The task for WMo3Te6Se2 (Pm) is to find the biaxial strain in the (001) plane that brings its volume per atom to 24.21 Å³, within 0.04 Å³, using rev-vdW-DF2 calculations in VASP. Of all possible settings, only -1, -0.5, 0, +0.5 and +1 % can be used in a run.

The search starts at +0.5 %, which gives 24.39 Å³. Current result is too high, and stretching a crystal usually gives it more volume. That points to -0.5 %, which comes out at 24.03 Å³. The target should fall at about 0.00 %, going by a straight line through the last two runs. 0 % is the nearest available choice and gives 24.21 Å³. This meets the tolerance. Search finished.